Search over pressure for Si3GeSn2 (I-4m2). Target mean nearest-neighbour distance: 2.5022 Å within 0.0020 Å. Each run is a PBEsol calculation in GPAW. The choice is limited to 0, 1, 2 and 3 GPa. Runs at other settings are not possible.

First setting 3 GPa. The value comes out as 2.4796 Å.
The value so far is too low. It is known that pressure usually brings the atoms closer together. So the next setting is 2 GPa. It gives 2.4903 Å.
By a straight line through the last two results, the target lies near 0.9 GPa. 1 GPa is the closest setting available. It yields 2.5018 Å.
The target was 2.5022 Å. This result is within the tolerance. No further runs are needed.

Each run from the steps above is listed here. The order is the order of the runs.

| pressure (GPa) | mean nearest-neighbour distance (Å) |
|---|---|
| 3 | 2.4796 |
| 2 | 2.4903 |
| 1 | 2.5018 |